We are looking among 14 films with (11-20) faces that contain germanium for one with an electron affinity of 3.26 eV, give or take 0.05 eV. Candidates are calculated one by one with PBE in VASP 6.6.1. We did not relax the structures in this step. That had already been done with PBEsol. Here is the band gap of each candidate, taken from earlier calculations:

```
candidate,crystal structure,film,band gap (eV)
Hf2NiPtGe2(11-20),R3m,4.2 Å,0.254
SiGe3Sn2(11-20),P3m1,"8.4 Å, H-capped",0.932
Si2Ge(11-20),P3m1,"5.8 Å, H-capped",1.509
MgGeN2(11-20),R-3m,7.4 Å,0.335
Ge3Sn(11-20),P3m1,"10.4 Å, H-capped",0.830
GeSnTeSe(11-20),R3m,8.4 Å,0.593
GeSnTeS(11-20),R3m,6.2 Å,0.375
BeGeAs2(11-20),P3m1,7.6 Å,0.701
Ge(11-20),P6_3/mmc,"12.0 Å, H-capped",0.882
SiGe2Sn(11-20),R3m,"4.1 Å, H-capped",1.872
Ge2SnTe2Se(11-20),P3m1,8.3 Å,0.608
Si4GeC(11-20),P3m1,3.6 Å,0.541
SiGe3(11-20),P3m1,"5.9 Å, H-capped",1.984
Ge2SnSe3(11-20),P3m1,8.0 Å,0.698
```

The choice is guided by earlier results for films with (11-20) faces that contain germanium, where a larger band gap usually came with a smaller electron affinity.

First up is Ge2SnTe2Se(11-20), with an electron affinity of 4.02 eV.

Above target, so on to Si2Ge(11-20), where the band gap is larger (1.509 eV). It gives 3.26 eV.

That matches the target of 3.26 eV, and the search ends with this crystal.